For GeO2 (rutile), we search for the biaxial strain in the (001) plane that yields a volume per atom of 10.10 Å³, allowing a deviation of 0.02 Å³. Each trial is a calculation with PBE in VASP 6.6.1. The calculations, however, can only be carried out at 0, +0.8, +1.6 and +2.4 %, and at no other settings.

The first run, at +0.8 %, gives 9.86 Å³.

The result up to this point is too low. It is known that stretching a crystal usually gives it more volume, so the setting has to be shifted accordingly, and with +2.4 % the calculation gives 10.09 Å³.

The result is close enough to the target value of 10.10 Å³ to fall within the tolerance, and the search is complete after two runs.